Calculations with PBEsol in VASP 6.6.1 were used to find the biaxial strain in the (11-20) plane giving Al2AsP (R3m) a minimum direct gap of 2.06 eV, within 0.01 eV. The set of settings was fixed in advance at 0, +0.75, +1.5 and +2.25 %, so runs could be made at these values only.

The run at 0 % came first and gave 2.12 eV. After the first run at an extreme setting gave a value that was too high, the search was limited to settings on one side. The result for +0.75 % was 2.07 eV. The result fell within the tolerance, and no further runs were needed.